Using HSE06 in the unnamed plane-wave code, we searched for the share of Ba replaced by Sr that brings the band gap of BaTiO3 (cubic perovskite) to 3.250 eV, with a tolerance of 0.006 eV. All calculations start from structures that had previously been relaxed with r2SCAN. The calculations could only be carried out at 0, 33.3, 66.7 and 100 %, so the answer has to be read from these settings.

Our starting point was 0 %, where the calculation gave 3.220 eV.

After the first run, made at an extreme of the range, came out too low, the direction of the search was fixed, and the following run at 66.7 % produced 3.287 eV.

A straight line through the last two runs reaches the target at about 30 %. The nearest available setting is 33.3 %, and the run there gave 3.249 eV.

The result matches the target of 3.250 eV within the tolerance, and with three runs made the search was finished.